### Searching crystals that contain tin for a given minimum direct gap

The question is which of 13 crystals that contain tin has a minimum direct gap of 1.595 eV, within 0.200 eV. I calculated the minimum direct gap one candidate at a time with mBJ in VASP 6.6.1. For the structures I used r2SCAN relaxations done in advance, with a different method from the one used here. Here are the candidates with their known mean atomic mass:

\begin{tabular}{lr}
\hline
candidate & mean atomic mass (u) \\
\hline
Hf2GeSnO8 (Cm) & 56 \\
CdCu2SnTe4 (I-42m) & 109 \\
Ge3SnO8 (C2/m) & 39 \\
SnS (Pnma) & 75 \\
ZnSnP2 (I-42d) & 62 \\
CaSn2PbO6 (P4/mmm) & 58 \\
ZrHf2SnO8 (I-42m) & 58 \\
Sn2Sb2Te3S2 (Cm) & 103 \\
SnSiO4 (P2\_1/c) & 35 \\
Ca2TiSnO6 (Fm-3m) & 34 \\
Ba3HfSnO7 (I4mm) & 68 \\
Si10GeSn5 (P2) & 59 \\
SnS (Cmcm) & 75 \\
\hline
\end{tabular}

Among crystals that contain tin, a higher mean atomic mass has mostly gone with a smaller minimum direct gap in earlier results. I relied on that when picking candidates.

I started with CdCu2SnTe4, which gives 0.347 eV.

To bring the value up, Sn2Sb2Te3S2 is chosen for its lower mean atomic mass (103 u). Result: 0.390 eV.

That is too low. The next candidate has a lower mean atomic mass. It is SnS (Pnma), at 75 u, and it gives 1.597 eV.

This crystal is the one I was searching for.